This section identifies which of 13 crystals that contain potassium has a band gap of 1.072 eV, within 0.200 eV. The band gap is calculated for one candidate at a time with HSE06@PBE in GPAW 26.7.0. The crystal structures were relaxed beforehand with r2SCAN. The candidates and their previously known mean atomic mass are as follows.

\begin{tabular}{lrr}
\hline
candidate & structure & mean atomic mass (u) \\
\hline
K2TaNbO6 & Fm-3m & 44.80 \\
K2PtI6 & Fm-3m & 114.96 \\
KSrGeO3F & P-6m2 & 38.05 \\
KHf2BiO6 & P4/mmm & 70.11 \\
Rb3KSn2I12 & P1 & 114.21 \\
KCO2 & C2/m & 20.78 \\
KAgGeS3 & P2\_1 & 52.63 \\
K3NaTe2O6 & P-3 & 40.96 \\
K3SiF7 & P4/mbm & 25.31 \\
KPbCl3 & cubic perovskite & 70.53 \\
RbKCd2F6 & Fm-3m & 46.34 \\
KPbBr3 & Pnma & 97.20 \\
KNaSe & half-Heusler & 47.02 \\
\hline
\end{tabular}

Earlier results for crystals that contain potassium show that those with a higher mean atomic mass mostly have a smaller band gap. This trend guides the choice of candidates.

Calculated first, KAgGeS3 has a band gap of 3.010 eV.

Since the result is too high, KPbBr3 is chosen next for its higher mean atomic mass (97.20 u). Its calculation yields 4.128 eV.

For KPbBr3, the value departs from the target rather than approaching it. The mean atomic mass thus accounts for only part of the variation, and further candidates are needed. A result above the target calls for a crystal with a higher mean atomic mass. The next candidate, K2PtI6 (114.96 u), gives 1.028 eV.

This crystal thus meets the target of 1.072 eV within the tolerance and ends the search after three runs.